# Selecting among crystals of two elements by maximum atomic spin moment

Among 9 crystals of two elements, one is sought whose maximum atomic spin moment is 3.510 μB, within 0.050 μB. Each candidate is calculated in turn, using LDA in SIESTA 5.4.2. Before these calculations, the structures were relaxed with PBEsol.

For each candidate, the density of states near the Fermi level is already known from earlier calculations. The following table gives these values.

```
candidate   structure  DOS within 0.2 eV of the Fermi level (states/eV per atom)
CrTe        NiAs type                                                       0.73
Co7Cu          P4/mmm                                                       1.19
TaCo7          P4/mmm                                                       1.21
Co4Pt5         I4/mmm                                                       1.05
Mn3Sn        P6_3/mmc                                                       1.46
MnNi3      Cu3Au type                                                       1.25
FePb           P6/mmm                                                       0.85
CoPt             R-3m                                                       1.08
FeSe        NiAs type                                                       1.10
```

For crystals of two elements, a higher density of states near the Fermi level mostly goes with a smaller maximum atomic spin moment. The search uses this as a guide. Co7Cu is the first candidate. Its maximum atomic spin moment is 1.607 μB. The value is too low. So the search moves to a lower density of states near the Fermi level. The next candidate is CrTe (0.73 states/eV per atom), which gives 3.482 μB. This is the crystal that was looked for. The search ends here.